## Finding a crystal with a chosen change in volume per atom among point defects in crystals that contain mercury

Which of 14 point defects in crystals that contain mercury has a change in volume per atom of 2.5 %, within 0.2 %? We calculate the change in volume per atom with MACE-MPA-0 in MACE, one candidate after another. Earlier calculations give the distance to the site's neighbours of each candidate, as the following table lists.

```
candidate,crystal structure,defect,mean distance to neighbours (Å)
Mg4HgS5,R3m,"Br-doped, cell of 30 atoms",2.863
Hg4TeS3,P-43m,"I-doped, cell of 32 atoms",3.051
MgZn3Hg2S6,Cm,"Ga-doped, cell of 24 atoms",2.333
ZnCd2Hg2Te5,R3m,6.67% Sb,2.737
MnHgSe2,Cm,"Cu-doped, cell of 32 atoms",2.479
MgHg2Te2S,P3m1,"V-doped, cell of 24 atoms",2.225
Ga2HgSe4,I-4,5% Bi,2.770
CdHgS2,R3m,"Zn-doped, cell of 28 atoms",2.385
ZnHg3Se2S2,Pmm2,"As-doped, cell of 32 atoms",2.545
HgPd,P4/mmm,25% Au,2.976
TiHgN2,P3m1,"O-doped, cell of 36 atoms",2.206
Zn2CdHgS4,P3m1,"Sb-doped, cell of 32 atoms",2.677
ZnHgTeS,R3m,"In-doped, cell of 28 atoms",2.616
MgHgS2,P-4m2,"Al-doped, cell of 32 atoms",2.303
```

Earlier results for point defects in crystals that contain mercury show that those with a larger distance to the site's neighbours mostly have a larger change in volume per atom. This guides the choice of candidates.

1. Our first calculation, for Cu-doped MnHgSe2, gives a change in volume per atom of -1.9 %.
2. To bring the result up, we take a crystal with a larger distance to the site's neighbours, namely HgPd with 25% Au at 2.976 Å. Its result is 2.6 %.

This crystal meets the target of 2.5 %, and the search stops.